We want to find, among 12 crystals that contain selenium, one with a band gap of 1.218 eV, give or take 0.100 eV. Candidates are calculated one after another with HSE06@PBE in GPAW 26.7.0. Before these calculations, all structures had been relaxed using r2SCAN. Below, each candidate is listed with its known mean atomic mass.

| candidate | structure | mean atomic mass (u) |
|---|---|---|
| ZnIn2Te3Se | Cm | 108.1 |
| Rb2B2SeS5 | P2_1 | 43.2 |
| MgCdSe2 | R3m | 73.7 |
| Mg3ZnSe4 | Cm | 56.8 |
| RbKSe3 | Cmc2_1 | 72.3 |
| CaY4CdSe8 | F-43m | 81.4 |
| NaSeCN | R3m | 32.0 |
| Al2CdSe4 | I-4 | 68.9 |
| Mg5ZnTeSe3S2 | Pm | 51.3 |
| KHgSe | C2/m | 106.2 |
| NaLuSeS | I4_1md | 77.2 |
| PbSe2O5 | P2_1/c | 55.6 |

For crystals that contain selenium, previous results suggest that the band gap is usually smaller when the mean atomic mass is higher. This steers the search.

1. The search begins with Al2CdSe4, giving 2.976 eV.
2. This is above the target, so we move to a crystal with a higher mean atomic mass, namely ZnIn2Te3Se (108.1 u), which gives 1.255 eV.

That matches the target of 1.218 eV, and the search stops after two runs.